Finding a crystal with the wanted surface energy among films that contain tellurium

Out of 14 films that contain tellurium, I wanted one whose surface energy came to 0.108 J/m² within 0.010 J/m². I ran SevenNet-l3i5 calculations in SevenNet 0.13.0, one candidate after another. The mean nearest-neighbour distance of each candidate was already known from earlier calculations:

| candidate | crystal structure | film | mean nearest-neighbour distance (Å) |
|---|---|---|---|
| Sc2GeTe3Se(100) | Imm2 | 14.5 Å | 2.74 |
| TlSbTe2(11-20) | R-3m | 4.5 Å | 2.95 |
| Zn3Te2S(100) | I-4m2 | 4.2 Å | 2.44 |
| Ca4TeCI2(010) | C2/m | 10.4 Å | 2.72 |
| NiPdTe4(010) | C2/m | 4.0 Å | 2.51 |
| Ge2TeS(010) | Cm | 10.1 Å | 2.52 |
| NaBiTe2(11-20) | R-3m | 9.0 Å | 2.98 |
| ZnCdHgTe3(010) | Imm2 | 4.5 Å | 2.71 |
| SnPbTeS(11-20) | R3m | 8.6 Å | 2.77 |
| Zn4Te2SeS(010) | Cm | 6.3 Å | 2.42 |
| TeO3(100) | Pnma | 5.3 Å | 1.88 |
| TlMo3Te3(10-10) | P6_3/m | 8.4 Å | 2.85 |
| CdTe(10-10) | P3_221 | 5.3 Å | 2.86 |
| FeTeS(100) | Pmn2_1 | 3.6 Å | 2.27 |

In earlier results for films that contain tellurium, the surface energy was mostly lower when the mean nearest-neighbour distance was larger, which I used to pick the next candidate.

1. First I calculated SnPbTeS(11-20). Its surface energy was 0.154 J/m².
2. The result was above the target, so the next candidate needed a larger mean nearest-neighbour distance. I chose CdTe(10-10) (2.86 Å), which gave 0.173 J/m².
3. The step to CdTe(10-10) led away from the target, against expectation, so the mean nearest-neighbour distance did not tell the whole story. The search continued. Since the value was too high, I went for TlSbTe2(11-20), with a larger mean nearest-neighbour distance of 2.95 Å. It came out at 0.109 J/m².

Since that was close enough to 0.108 J/m², this crystal was the one sought.